Looking among crystals of space group P3m1 for a given mean nearest-neighbour distance

Among 15 crystals of space group P3m1, we look for one with a mean nearest-neighbour distance of 2.17 Å, to within 0.04 Å. Each candidate is calculated in turn with LAK, using VASP 6.6.1. Each candidate's mean atomic mass is known in advance. Here they are.

| candidate | mean atomic mass (u) |
|---|---|
| AlGa5N6 | 38.3 |
| AlBSbP | 47.6 |
| MgZn2SeS2 | 49.7 |
| AlBSbN | 43.4 |
| Si2C | 22.7 |
| AlIn2AsP2 | 65.6 |
| Cd6Te3Se2S | 103.9 |
| YScAlN3 | 33.8 |
| Si3GeC4 | 25.6 |
| AlBAsN | 31.7 |
| Al2InP3 | 43.6 |
| AlBPN | 20.7 |
| AlAgTe2 | 97.5 |
| CsLiSO | 47.0 |
| NbSiC2 | 36.3 |

Among crystals of space group P3m1, a higher mean atomic mass has mostly gone with a larger mean nearest-neighbour distance in earlier results. We use this to decide which candidate to try. The search begins with Si2C, whose mean nearest-neighbour distance turns out to be 1.97 Å. The value falls short, so we go to NbSiC2, whose mean atomic mass of 36.3 u is higher. We obtain 1.97 Å. Too low. The next candidate, MgZn2SeS2, has a higher mean atomic mass of 49.7 u and gives 2.41 Å. Treating the last two results as lying on a straight line, we expect the target near a mean atomic mass of 42.4 u. We take AlBSbN, whose mean atomic mass of 43.4 u is closest, and get 1.87 Å. From a linear estimate based on the last two results, the target lies at a mean atomic mass of about 46.9 u. The nearest remaining candidate, CsLiSO with 47.0 u, gives 2.16 Å. With this crystal the target of 2.17 Å is met, and the search ends after five runs.